**Screening crystals that contain phosphorus by minimum direct gap**

Among 9 crystals that contain phosphorus I want to find one with a minimum direct gap of 0.9 eV, within 0.1 eV. The minimum direct gap is computed with LDA in SIESTA for one candidate after another. For the structures I relied on a prior relaxation with PBE, a separate method from the one behind these numbers.

The following table gives the mean atomic mass of the candidates, which is known beforehand.

```
candidate   structure  mean atomic mass (u)
Mg3P2O8        P2_1/c                    20
AlGaIn4P6          Pm                    62
Ga3As2P          P3m1                    65
Li5ZrP3          C2/c                    24
AlGa5As3P3         Pm                    58
AlIn5P6            Pm                    66
LiPC2O6           R32                    16
AlGa7As5P3         Cm                    61
AlGaSbP           R3m                    62
```

Within crystals that contain phosphorus, earlier results point to a trend: the mean atomic mass and the minimum direct gap mostly move in opposite directions. I choose the next candidate with this in mind.

1. Starting with Mg3P2O8, I get 4.9 eV.
2. That is too high, so I turn to a crystal with a higher mean atomic mass: AlIn5P6, at 66 u. It gives 0.7 eV.
3. A linear estimate from the last two runs gives a mean atomic mass of about 64 u. The closest candidate still available is Ga3As2P, at 65 u, and it comes out at 0.4 eV.
4. The rule of thumb does not hold for Ga3As2P, whose result moved away from the target. Evidently the mean atomic mass is not everything. The search goes on. Since the value lies below the target, I choose a crystal with a lower mean atomic mass. This is AlGa5As3P3 (58 u), which gives 0.9 eV.

The result lies within the tolerance of the target, which makes this the crystal I wanted.